Goal: a minimum direct gap of 2.238 eV ± 0.050 eV among 11 crystals that contain indium. Candidates are calculated one by one (TPSS, VASP 6.6.1). Each structure was first relaxed with PBEsol.

Candidates with their known mean atomic mass:

```
candidate,structure,mean atomic mass (u)
In2TeS,Pmn2_1,97
AlGaIn2S6,R3,52
YInN2,R-3m,58
YInN2,C2/m,58
VInO4,P2/c,38
ScAl4InN6,Cm,29
AlGa2In2P5,Imm2,55
Al3In2P5,R3m,47
Ga2InP3,P3m1,58
In8SiGeO16,P-1,49
AlGa3In2N6,P31m,46
```

The choice is guided by earlier results for crystals that contain indium: a higher mean atomic mass mostly means a smaller minimum direct gap. The first run, for Ga2InP3, gives 0.903 eV. Below the target, so a lower mean atomic mass is needed: ScAl4InN6, at 29 u, gives 2.962 eV. The last two results, joined by a straight line, point to a mean atomic mass near 39 u. VInO4, at 38 u, comes nearest and gives 1.735 eV. Result: none found. The results so far and the search rule place the wanted mean atomic mass between 29 u and 38 u, but no untried candidate lies in that range. Closest: VInO4, with 1.735 eV.